### Finding the shear strain between [11-20] and [1-100] at which GaP (R-3m) has the desired minimum direct gap

At what shear strain between [11-20] and [1-100] does the minimum direct gap of GaP (R-3m) reach 1.03 eV, within 0.01 eV? This is determined by calculations with LDA in CP2K. The available settings are limited to 0, +1.5, +3 and +4.5 %, and no runs can be made at other values.

Starting at 0 %, the result is 1.09 eV. Since the first run was made at an extreme setting and returned a value that was too high, the search can continue in one direction only. The next run used +1.5 % and gave 1.03 eV. Since this is within the tolerance, the search is closed, having taken two runs in total.